The question here is which of 11 crystals that contain aluminium has an elastic constant C11 of 452 GPa, within 10 GPa. The elastic constant C11 was calculated with PBEsol in the unnamed plane-wave code, for one candidate at a time. For each candidate, the volume per atom is already known from earlier calculations, as listed below.

```
candidate     structure  volume per atom (Å³)
Sc2AlGaN4           I-4                12.491
Sc2AlN3          I4/mmm                10.341
Al2Co      antifluorite                14.673
TiAl4Cu          I4/mmm                18.218
Al3RhIr2         P4/mmm                13.274
AlP           NiAs type                15.885
Al4CuW           I4/mmm                17.475
Al3Ni2Rh         P4/mmm                12.229
Al4CuMo          I4/mmm                17.343
Al3Cu2Rh         P4/mmm                13.004
AlInSbAs           P3m1                28.590
```

Earlier results for crystals that contain aluminium show that those with a larger volume per atom mostly have a lower elastic constant C11. We use this to guide the choice of candidates. The search begins with TiAl4Cu. Its elastic constant C11 is 101 GPa. Since the result is too low, we moved to a smaller volume per atom and calculated Sc2AlN3 (10.341 Å³), obtaining 448 GPa. The calculation for Sc2AlN3 gives 448 GPa, which is close enough to 452 GPa. This took two runs in all.